This section finds, by PBEsol calculations in the unnamed code, the strain along [001] under uniaxial stress at which the minimum direct gap of ScAlN2 (C2/m) comes within 0.01 eV of 1.59 eV. Calculations are available only at -3, -2, -1 and 0 %.

An initial calculation at −3 % gives 1.47 eV. The value from the first run, taken at the outermost setting, was too low. This left one side of the range open, and −2 % was tried next, with the result 1.53 eV. A straight line through the last two results puts the target near −1.0 %. At −1 %, the nearest setting available, the value is 1.58 eV. This meets the target within the tolerance. No further runs were made.